Search for a target electron affinity among films that contain oxygen

Which of 14 films that contain oxygen has an electron affinity of 5.217 eV, within 0.200 eV? The electron affinity is calculated for one candidate at a time with PBEsol in SIESTA. Before these calculations, the structures were relaxed with LDA.

For each candidate, the band gap from earlier calculations is as follows.

```
candidate      crystal structure    film  band gap (eV)
YTaO4(010)                  P2/c  10.7 Å            4.2
ScInO3(11-20)                R-3  10.7 Å            2.4
ZrSiO4(110)             I4_1/amd   4.6 Å            4.0
TiO2(110)               P4_2/mnm  12.9 Å            2.0
NaNbO3(11-20)                R3c  10.8 Å            2.5
HfSiO4(110)             I4_1/amd   9.2 Å            4.6
KScO2(11-20)                R-3m   4.8 Å            2.7
MgSiO3(001)                 Pnma   4.8 Å            3.6
LiNbO3(11-20)                R3c  10.1 Å            3.1
Al2O3(001)                  C2/m  21.7 Å            3.0
TaNbO5(100)               Pmn2_1   7.6 Å            2.3
LaTaO4(001)               P2_1/c  11.4 Å            3.8
LaYSc2O6(010)                 Cm   5.1 Å            3.1
Au4S3O3(100)                  C2  12.9 Å            0.2
```

Candidates are selected according to a trend among films that contain oxygen: earlier results show that a larger band gap mostly goes with a smaller electron affinity.

Calculation begins with Al2O3(001), whose electron affinity is 3.674 eV.

Too low, so the search turns to a smaller band gap, choosing TaNbO5(100) (2.3 eV), which gives 3.985 eV.

Since the value is too low, TiO2(110) follows, with its smaller band gap of 2.0 eV. The result is 5.204 eV.

This crystal meets the criterion, and the search concludes after three runs.